The question addressed here is which of 8 crystals that contain germanium has a basal-plane Drude plasma energy of 3.5 eV, within 0.1 eV. The basal-plane Drude plasma energy is calculated with r2SCAN in VASP 6.6.1 for one candidate at a time. The table below gives the Fermi velocity of the candidates, taken from earlier calculations.

| candidate | mean Fermi velocity (×10⁵ m/s) |
|---|---|
| VIrRuGe (P4mm) | 3.933 |
| WGeC2 (P-4m2) | 5.637 |
| WGeC2 (P3m1) | 5.551 |
| MoGeC2 (R3m) | 3.274 |
| WGeC2 (R3m) | 4.234 |
| ZrWGe2 (P-6m2) | 3.897 |
| TaNbGe2 (P-6m2) | 3.883 |
| IrRuSiGe (P4mm) | 5.428 |

Previous results for crystals that contain germanium suggest a common trend: where the Fermi velocity is higher, the basal-plane Drude plasma energy is mostly higher as well, and the search draws on this.

For the first candidate, WGeC2 (P-4m2), the result is 6.2 eV. Because the value exceeds the target, MoGeC2 is tried next, since its Fermi velocity of 3.274 ×10⁵ m/s is lower. It returns 3.5 eV. The search therefore ends with this crystal, which matches the target of 3.5 eV after two runs.